We want the volume per atom of Ni2Ge (P6_3/mmc) to come to 11.106 Å³, give or take 0.020 Å³, by changing the pressure. Each run is a calculation with PBEsol in VASP 6.6.1. Only the following settings are available for runs: 0, 3, 6 and 9 GPa.

The first run, at 3 GPa, gives 11.265 Å³.
Our current result is too high. We know that pressure lowers the volume per atom, and this tells us to move to 6 GPa. There the value is 11.113 Å³.
That is within the tolerance, and the search is complete.